Using r2SCAN in the unnamed code, we searched for the biaxial strain in its plane at which WMoTe4 (single layer) has a band gap of 0.922 eV, within 0.010 eV. Only 0, +0.8, +1.6 and +2.4 % are available as settings for the runs.

A first calculation at +0.8 % yields 1.044 eV. Since the result is too high, we tried 0 % to see the trend. It gives 1.113 eV.

From a straight line through the last two results, the target lies at about +2.21 %. At +2.4 %, the closest setting, the value is 0.920 eV. The search stops here, since the result matches 0.922 eV within the tolerance.